The question addressed is at which pressure the density of LaLuMgO4 (Aem2) reaches 7.58 g/cm³, within 0.02 g/cm³. This is answered by SevenNet-l3i5+D3(BJ) calculations in SevenNet. For this question, results can be obtained at 0, 2, 4 and 6 GPa only.

A first run was made at 0 GPa, giving 7.46 g/cm³.

The result so far is too low. Given that pressure raises the density, the appropriate next setting is 2 GPa, and the value obtained with it is 7.58 g/cm³. The result lies within the tolerance of the target, and no further runs are made. In total, two runs were required.